At which biaxial strain in its plane does the mean nearest-neighbour distance of TaS2 (single layer) come to 2.477 Å, within 0.002 Å? Calculations with PBEsol in GPAW 26.7.0 are used to answer this. Results can be obtained for 0, +1, +2 and +4 %, and for no setting in between or beyond.

At +1 %, the first calculation gives 2.470 Å. The last result is too low. Given that stretching a crystal usually moves its atoms apart, the search moves to +2 %. This setting yields 2.478 Å. This run is within the tolerance. No further settings are tried. The exact target of 2.477 Å lies at about +1.87 % when interpolated between the runs.